**Tuning the lattice parameter c of GeSn3O4 (C2/m) by pressure**

For GeSn3O4 (C2/m), which pressure gives a lattice parameter c of 4.937 Å, within 0.010 Å? Each run is a rev-vdW-DF2 calculation in CP2K. Runs can be made only at 0, 1.5, 3, 4.5 and 6 GPa. Settings in between cannot be run.

The search begins at 0 GPa, with a result of 5.252 Å.

Because pressure usually shortens the lattice parameters and the current value is too high, the next setting to try is 3 GPa. This yields 5.046 Å.

From the last two runs, a straight line puts the target at about 4.6 GPa. At 4.5 GPa the value is 4.972 Å.

Not far enough yet. Continuing in the same direction, the run at 6 GPa gives 4.912 Å.

No setting meets the tolerance. 4.5 GPa and 6 GPa are neighbouring settings. The target 4.937 Å lies between their results, but neither result is close enough. The closer one is 6 GPa, with 4.912 Å. A straight line between the two results reaches the target at about 5.4 GPa.